This section records a search for the biaxial strain in the (10-10) plane at which the mean nearest-neighbour distance of TaSiC2 (P3m1) equals 1.973 Å to within 0.001 Å. All runs used PBE in GPAW 26.7.0. I can only run the calculation at the following settings: -1, -0.5, 0, +0.5 and +1 %.

The first run, at -1 %, gives 1.961 Å. The current value is too low. From physics, stretching a crystal usually moves its atoms apart. The next setting is therefore 0 %, and there the value is 1.973 Å. I accepted this value, since it lies within the tolerance, and made no further runs.